We seek the strain along [1-100] under uniaxial stress at which the uniaxial stress of Mg3Zn3Cd2O8 (P3m1) equals -2.75 GPa to within 0.30 GPa. The calculations use PBE as implemented in GPAW. Runs are limited to -3, -1.5, +1.5 and +3 %, and no intermediate settings are available.

The first run, at +3 %, gives 3.14 GPa. Physically, more stretching needs more tensile stress. As the value so far is too high, the next run was made with -1.5 %, which yields -1.49 GPa.

A straight line through the last two runs reaches the target at about -2.7 %. The nearest available setting is -3 %, which gives -2.89 GPa. The result is within the tolerance of the target value, so no further runs are needed.

For reference, every run discussed so far is summarised below, in the order in which it was made.

\begin{tabular}{lr}
\hline
strain (\%) & uniaxial stress (GPa) \\
\hline
3 & 3.14 \\
-1.5 & -1.49 \\
-3 & -2.89 \\
\hline
\end{tabular}